## Tuning the volume per atom of Ta2NbC3 (P-3m1) by pressure

The aim is to find the pressure that brings the volume per atom of Ta2NbC3 (P-3m1) to 11.04 Å³ within 0.01 Å³, using PBE calculations performed in VASP. The available runs are restricted to the settings 0, 1.5, 3 and 6 GPa.

A first calculation at 0 GPa gives 11.24 Å³. The last value was too high. Because pressure lowers the volume per atom, the search continued at 3 GPa, where the value is 11.14 Å³.

A straight line through the last two runs reaches the target at about 6.0 GPa. The nearest available setting is 6 GPa, which gives 11.04 Å³. The value is within the tolerance of the target, so the search stops here, after three runs in total.